The question is which of 13 films that contain cadmium reaches an electron affinity of 3.166 eV within 0.070 eV. Calculations with HSE06 in VASP address one candidate at a time. All crystal structures come from a prior relaxation with PBEsol. For each candidate, the band gap is already available from earlier calculations. Values are listed below.

| candidate | crystal structure | film | band gap (eV) |
|---|---|---|---|
| ZnCdHgSe3(11-20) | P3m1 | 8.4 Å | 2.05 |
| ZnBe3Cd2Te3Se3(10-10) | P31m | 12.2 Å | 2.68 |
| Cd3Te2Se(100) | I-4m2 | 9.0 Å | 2.14 |
| CdTe(11-20) | wurtzite | 6.9 Å | 2.66 |
| Zn2CdTe2Se(11-20) | P3m1 | 6.4 Å | 2.50 |
| CdGeSnO4(010) | – | 10 Å, Ge at the surface | 2.49 |
| ZnCdTe2(11-20) | P3m1 | 6.6 Å | 2.73 |
| CdHg2Te2S(010) | – | 14 Å, S at the surface | 0.83 |
| Cd2AsCl(11-20) | P3m1 | 6.6 Å | 1.74 |
| CaCdTe2(110) | – | 9 Å, Cd at the surface | 0.83 |
| HgCdTe2(11-20) | R3m | 6.9 Å | 1.75 |
| BaCdAsF(100) | P4/nmm | 13.1 Å | 1.67 |
| CdHgTeSe(11-20) | R3m | 4.5 Å | 2.25 |

For films that contain cadmium, earlier results indicate that electron affinities mostly fall as band gaps rise. Candidates are chosen accordingly.

The search begins with CdGeSnO4(010), which gives 4.223 eV. Too high. Next is ZnCdTe2(11-20), with the larger band gap of 2.73 eV, giving 3.214 eV. This crystal is the one sought. Search complete.